At what pressure does the lattice parameter a of Ca (fcc) reach 5.2868 Å, to within 0.0090 Å? We answer this with calculations using PBEsol in the unnamed plane-wave code. Only the settings 0, 0.5, 1 and 2 GPa are open to calculation, so the search proceeds over this list alone.

A first calculation at 0 GPa yields 5.4542 Å. So far the value is too high. Since pressure usually shortens the lattice parameters, the next setting should lie on the side that corrects this, and we therefore try 0.5 GPa, which gives 5.4060 Å.

If the last two results are joined by a straight line, the target falls at about 1.74 GPa. We calculate at 2 GPa, the available setting nearest to it, and get 5.2822 Å. The result lies within the tolerance, and the search for 5.2868 Å is complete after three runs.